The search looks among 8 crystals that contain gallium for one with a minimum direct gap of 2.078 eV ± 0.100 eV. Candidates are calculated one by one with BLYP in SIESTA. Lattice parameters and atomic positions were fixed at the values from a PBEsol relaxation. The mean atomic mass of each candidate, known beforehand, is listed here.

| candidate | mean atomic mass (u) |
|---|---|
| GaInO3 (R32) | 46.5 |
| Al2GaN3 (P3m1) | 27.6 |
| GaCuO2 (Pna2_1) | 41.3 |
| YSc3Ga3N7 (R3m) | 37.9 |
| GaAs2N3 (P3m1) | 43.6 |
| GaIn2N3 (P3m1) | 56.9 |
| Sc2GaInO6 (P-6m2) | 37.0 |
| GaAlP2 (P-4m2) | 39.7 |

Earlier results show a trend for crystals that contain gallium. Those whose mean atomic mass is higher mostly have a smaller minimum direct gap, and this guides the selection.

The search begins with Al2GaN3, which gives 3.399 eV. That is too high, so a crystal with a higher mean atomic mass comes next: GaCuO2, with a mean atomic mass of 41.3 u. It gives 0.252 eV. Linear estimate from the last two results: a mean atomic mass of about 33.4 u. Nearest remaining candidate: Sc2GaInO6 (37.0 u). Result: 2.652 eV. The last two results, on a straight line, place the target near a mean atomic mass of 38.0 u. We take YSc3Ga3N7, the closest of the rest at 37.9 u, and obtain 1.187 eV. After four runs, the search ends without a match. The results and the guiding rule place the required mean atomic mass between 37.0 u and 37.9 u, but no untried candidate falls in that interval. The nearest value came from Sc2GaInO6, with 2.652 eV.